This search looks for the pressure that gives K2S (antifluorite) a band gap of 2.807 eV, to within 0.020 eV. Each run is a PBEsol calculation in VASP. Runs can be made at 0, 1.5, 3 and 6 GPa only.

The first run is made at 0 GPa. The result is 2.338 eV. A result that is too low at an extreme setting leaves settings on one side only. The search therefore continued with 3 GPa. This run gave 2.618 eV.

A straight line through the last two runs reaches the target at about 5.0 GPa. The nearest available setting is 6 GPa. It gives 2.809 eV. The result lies within the tolerance. No further runs were needed.